At which biaxial strain in the (0001) plane does the minimum direct gap of ZrTiMn2O6 (R3) come to 1.080 eV, within 0.007 eV? I settle this with LDA calculations in VASP. I can run the calculations only at the following settings: -1.5, -0.75, 0, +0.75 and +1.5 %.

The first run, at 0 %, gives 1.048 eV.

The value is too low, but I do not yet know the direction. At -1.5 %, I obtain 0.973 eV.

Drawing a straight line through the last two runs puts the target at roughly +0.64 %. I take +0.75 %, the nearest available, and get 1.082 eV.

This is close enough to 1.080 eV, so no further run is needed.